### On the strain along [0001] under uniaxial stress required for a target mean nearest-neighbour distance in MoP (WC type)

The question addressed here is at which strain along [0001] under uniaxial stress the mean nearest-neighbour distance of MoP (WC type) equals 2.451 Å to within 0.001 Å. Calculations with r2SCAN in GPAW are used to answer it. The available runs are restricted to the settings -0.8, 0, +0.8 and +1.6 %.

The initial run is made at 0 % and gives 2.456 Å. It is known that stretching a crystal usually moves its atoms apart. With the present value too high, the appropriate next setting is -0.8 %, and it gives 2.451 Å. This meets the target within the tolerance, and the search is concluded.